**Ti3VAl2C2 (P3m1): mean nearest-neighbour distance against biaxial strain in the (0001) plane**

At which biaxial strain in the (0001) plane does Ti3VAl2C2 (P3m1) have a mean nearest-neighbour distance of 2.2736 Å, within 0.0010 Å? To be answered by MACE-MPA-0 calculations in MACE 0.3.16. Runs are available only at -1, 0, +1 and +2 %.

At 0 %: 2.2584 Å. The result is too low, and stretching a crystal usually moves its atoms apart. That points to +1 %, which was run next and gives 2.2658 Å. A line through the last two results gives about +2.1 %. Nearest setting is +2 %, result 2.2734 Å. The result is close enough to 2.2736 Å. Search ends.